At which thickness of a film with (110) faces does SrCaPCl (P4/mmm) reach a band gap of 0.47 eV, within 0.03 eV? We answer this with PBEsol calculations in Quantum ESPRESSO 7.5. Only the settings 6.1, 9.1, 12.1 and 15.2 Å are available for runs.

We start at 12.1 Å and obtain 0.58 eV. That is too high, and one run does not show which way to go, so a second run follows at 9.1 Å. It gives 0.68 eV.

Turning back to the other side, a run at 15.2 Å returns 0.48 eV. This lies within the tolerance of the target, so the search ends after three runs.